## Finding the pressure that gives Ga2AsP (R3m) the density we want

We run the chgnet package with CHGNet 0.3.0 on Ga2AsP (R3m) and change the pressure until the density lands on 4.759 g/cm³, within 0.007 g/cm³. Here the calculations cover 0, 0.5, 1, 1.5 and 2 GPa and no other settings.

Running first at 0 GPa, we get 4.620 g/cm³. Right now we are too low. Here the physics helps: pressure raises the density. That points us to 1 GPa, which gives 4.696 g/cm³. If we draw a straight line through the last two points, it reaches the target near 1.83 GPa. We run the closest available setting, 2 GPa, and get 4.759 g/cm³. That is within the tolerance, so we stop here after three runs.